For MgTe (NiAs type) I look for the share of Mg replaced by Zn at which the density comes to 6.7 g/cm³, within 0.1 g/cm³, using r2SCAN+SOC calculations in the unnamed code. Runs are possible at 0, 16.7, 50, 83.3 and 100 %, and at no other settings.

My first calculation is at 0 %. It gives 4.8 g/cm³. Since the first run sat at the edge of the range and fell short, I can only move in one direction. I take 50 % and obtain 5.7 g/cm³.

The last step went the right way but not far enough, so I go on to 83.3 %. This gives 6.4 g/cm³. A linear estimate based on the last two runs points to about 98 %. At 100 %, the nearest available setting, the result is 6.7 g/cm³. The result lies within the tolerance of the target, so I am done after four runs.